The task is to find, among 11 crystals that contain phosphorus, one with a mean nearest-neighbour distance of 2.38 Å, give or take 0.01 Å. Each candidate is calculated in turn with PET-OMat-S in UPET 0.3.1.

The following table lists the known mean atomic mass of each candidate:

| candidate | structure | mean atomic mass (u) |
|---|---|---|
| AlGa2P3 | C2 | 43 |
| CsHf2P2 | I4/mmm | 110 |
| Al2InSbP2 | I-4m2 | 59 |
| Ni3P2Cl2 | C2/m | 44 |
| Na4Mn4As3P | Pmm2 | 47 |
| In4As2PN | Pm | 82 |
| Al3P2N | P3m1 | 26 |
| Fe2PCl | P-4m2 | 45 |
| Al5As3P2 | Imm2 | 42 |
| In4Sb2PN | R3m | 93 |
| In3SbP2 | Imm2 | 88 |

Among crystals that contain phosphorus, a higher mean atomic mass usually goes with a larger mean nearest-neighbour distance. The search uses this as a guide. First up is In4As2PN, with a result of 2.42 Å. That is too high, so the next candidate should have a lower mean atomic mass. The choice is Al2InSbP2, whose mean atomic mass is 59 u. It gives 2.50 Å. With Al2InSbP2, the value went the wrong way. The mean atomic mass clearly does not tell the whole story. We continue. To bring the value down, AlGa2P3 is taken next, with a lower mean atomic mass of 43 u. It gives 2.38 Å. This crystal matches 2.38 Å closely enough. The search is over.